Target: a density of 4.525 g/cm³ ± 0.200 g/cm³, sought among 10 crystals of space group P4_2/mnm. Each candidate is a separate PBE calculation in the unnamed code. The mean atomic mass of each candidate is already known and is listed below.

```
candidate  mean atomic mass (u)
SnSe2                      92.2
MgS                        28.2
Be                          9.0
PtS2                       86.4
WCl2F4                     47.2
Si2Ge3                     54.8
Nb2W                      123.2
GaSi2S2                    38.0
RbH2                       29.2
SiC                        20.0
```

Earlier work on crystals of space group P4_2/mnm suggests that their mean atomic masses and densities mostly rise together, a higher mean atomic mass going with a higher density. That guided the selection here. First candidate: GaSi2S2, 2.054 g/cm³. Too low. Moving to a higher mean atomic mass, the search takes PtS2, at 86.4 u, which returns 7.582 g/cm³. Draw a straight line through the last two results. It reaches the target near a mean atomic mass of 59.6 u. The closest remaining candidate is Si2Ge3 (54.8 u), and it gives 3.655 g/cm³. The search was closed at this point. Its rule, together with the values found so far, narrows the mean atomic mass of the crystal sought to between 54.8 u and 86.4 u. None of the candidates still untried lies within that range, and the closest result remains Si2Ge3's, at 3.655 g/cm³.